This exercise finds the share of As replaced by P giving YAs (rock salt) a lattice parameter a of 5.62 Å, within 0.01 Å. All runs are LDA calculations in Quantum ESPRESSO. The choice of settings is limited to 0, 25, 50, 75 and 100 %.

The search begins at 25 %, with a result of 5.66 Å.

This is too high, and one run does not show which way to go. A second run at 0 % gives 5.70 Å.

A straight line through the last two points hits the target at about 50 %. At 50 %, the closest available, we obtain 5.63 Å.

The deviation from the target of 5.62 Å is within the tolerance, so no further runs are needed.